This search determines which of 10 crystals that contain lutetium reaches a transverse speed of sound of 1.754 km/s within 0.060 km/s. The transverse speed of sound is obtained with SevenNet-l3i5 in SevenNet, for one candidate per run.

For guidance, the previously known mean atomic mass of each candidate is listed.

| candidate | structure | mean atomic mass (u) |
|---|---|---|
| LuYF6 | P2/m | 47.23 |
| Lu2ScAlO6 | R-3 | 51.79 |
| LuCo4P2 | P4_2/mnm | 67.52 |
| LuYGe2O7 | C2 | 47.38 |
| La2LuScO6 | R3 | 59.37 |
| Lu2O3 | P-4m2 | 79.59 |
| Lu2Pb2O7 | C2/m | 79.67 |
| LuGa2InO6 | P-3m1 | 52.52 |
| Gd4LuSc3O12 | P-1 | 56.54 |
| LuYCu2 | Heusler | 97.74 |

Earlier results for crystals that contain lutetium show that those with a higher mean atomic mass mostly have a lower transverse speed of sound. This guides the choice of candidates. Run 1, LuYF6: 2.829 km/s. Since the value exceeds the target, the search moves to a higher mean atomic mass. Lu2O3, at 79.59 u, gives 2.200 km/s. To lower the result, LuYCu2 is chosen, whose mean atomic mass is higher (97.74 u). Its value is 1.769 km/s. The search is complete: the crystal sought has been identified after three runs.